**Finding a crystal with a chosen density of states near the Fermi level among crystals of space group P4/mmm that contain tungsten**

This section searches 9 crystals of space group P4/mmm that contain tungsten for a density of states near the Fermi level of 0.906 states/eV per atom, with a tolerance of 0.020 states/eV per atom. The density of states near the Fermi level is calculated for each candidate in turn, with LDA (VWN) in FLEUR. Structural relaxation was done beforehand with PBEsol, a different method from that of the calculations themselves. The table below gives the mean atomic mass of every candidate, which is known in advance.

```json
[
  {"candidate": "NiW", "mean atomic mass (u)": 121.3},
  {"candidate": "NbWGe4", "mean atomic mass (u)": 94.5},
  {"candidate": "VWGe4", "mean atomic mass (u)": 87.6},
  {"candidate": "TaWGe4", "mean atomic mass (u)": 109.2},
  {"candidate": "TiAlW2", "mean atomic mass (u)": 110.6},
  {"candidate": "TiWGe4", "mean atomic mass (u)": 87.0},
  {"candidate": "HfWCN", "mean atomic mass (u)": 97.1},
  {"candidate": "NbW3", "mean atomic mass (u)": 161.1},
  {"candidate": "ReWO6", "mean atomic mass (u)": 58.3}
]
```

For crystals of space group P4/mmm that contain tungsten, earlier results suggest that the density of states near the Fermi level is mostly higher where the mean atomic mass is higher. The choice of candidates follows this trend.

1. For the first candidate, TiAlW2, the result is 0.690 states/eV per atom.
2. To bring the value up, a crystal with a higher mean atomic mass is chosen: NiW, at 121.3 u. It gives 0.909 states/eV per atom.

This crystal is the one that was looked for, so the search ends after two runs.